**Finding the biaxial strain in the (0001) plane that gives Co (hcp) the wanted mean nearest-neighbour distance**

Which biaxial strain in the (0001) plane gives Co (hcp) a mean nearest-neighbour distance of 2.4559 Å, within 0.0050 Å? Calculations with PBE in SIESTA settle this. We can run the calculations only at -4.5, -3, -1.5 and 0 %.

The first run, at 0 %, gives 2.4808 Å.
The current value is too high. Physics tells us that stretching a crystal usually moves its atoms apart. On that basis we pick -1.5 % next and get 2.4545 Å.
That is close enough to the target of 2.4559 Å, and the search ends.